Which of 11 crystals that contain antimony has a Young's modulus of 53 GPa, within 3 GPa? The Young's modulus is calculated with MACE-MPA-0 in MACE 0.3.16, one candidate at a time.

From earlier calculations, the volume per atom is known for every candidate:

```
candidate            volume per atom (Å³)
GaB5Sb5As (Cm)                       19.3
AlGaIn2Sb4 (Amm2)                    32.8
AlGa3Sb2As2 (R3m)                    26.8
ScPb2SbO6 (P4/mmm)                   13.8
In3B2Sb4P (R3m)                      26.6
Al3Ga2InSb6 (Pm)                     30.8
Ga6Sb5As (Cm)                        28.8
AlB2Sb2As (P3m1)                     20.1
AlGa2SbAs2 (C2)                      25.4
NaLiNbSbS6 (R3)                      24.6
Sc4Pd3PtSb4 (P-43m)                  21.5
```

The choice is guided by earlier results for crystals that contain antimony: those with a larger volume per atom mostly have a lower Young's modulus.

ScPb2SbO6 is the first candidate. Its Young's modulus is 200 GPa. Since the result is too high, Al3Ga2InSb6 is chosen for its larger volume per atom (30.8 Å³). It gives 61 GPa. From a linear estimate through the last two results, the target lies near a volume per atom of 31.8 Å³. The closest remaining candidate is AlGaIn2Sb4, at 32.8 Å³, giving 54 GPa. That value lies within the tolerance, and the search among crystals ends here after three runs.